Task: find, among 8 crystals of the CdI2 type, a crystal whose minimum direct gap is 1.6 eV (tolerance 0.1 eV). Method: LDA, program: GPAW 26.7.0, one candidate per run. The table below gives the known mean atomic mass of each candidate.

| candidate | mean atomic mass (u) |
|---|---|
| NiO2 | 30.2 |
| HfS2 | 80.9 |
| SiS2 | 30.7 |
| MgI2 | 92.7 |
| GeS2 | 45.6 |
| SnS2 | 60.9 |
| HfO2 | 70.2 |
| SiSe2 | 62.0 |

Within crystals of the CdI2 type, earlier results show that candidates with a higher mean atomic mass mostly have a larger minimum direct gap. The next candidate is chosen accordingly.

The first candidate is NiO2. Its minimum direct gap comes out at 1.0 eV. Too low, so a higher mean atomic mass is chosen: GeS2, at 45.6 u. Result: 1.1 eV. Since the value is below the target, we move to a higher mean atomic mass and take SiSe2, whose mean atomic mass is 62.0 u. The result is 1.1 eV. Too low. Next is a crystal with a higher mean atomic mass, namely HfS2 (80.9 u), which gives 1.6 eV. The result is within the tolerance, so this is the crystal that was looked for.